# Target Young's modulus within crystals of space group Pm-3m

We want a crystal with a Young's modulus of 42.69 GPa, within 3.00 GPa, from a list of 9 crystals of space group Pm-3m. Method: vdW-DF-cx, program: SIESTA 5.4.2, one candidate per run.

Below is the mean nearest-neighbour distance per candidate, as found in earlier calculations.

| candidate | mean nearest-neighbour distance (Å) |
|---|---|
| Ca3PbO | 2.6072 |
| Sr3PbO | 2.7773 |
| Li4H3I | 2.5442 |
| Sc3CdC | 2.4458 |
| MgSc3C | 2.4816 |
| Na4BrF3 | 2.6097 |
| Sn | 3.0685 |
| S | 2.5744 |
| Na4Br3F | 2.9045 |

Earlier results for crystals of space group Pm-3m show that those with a larger mean nearest-neighbour distance mostly have a lower Young's modulus, which helps pick the next candidate.

Run 1 is Sr3PbO, and the Young's modulus comes out as 92.76 GPa.

Too high, so we chose Sn, with a larger mean nearest-neighbour distance of 3.0685 Å. It gives 42.98 GPa.

This is the crystal we were looking for, found after two runs.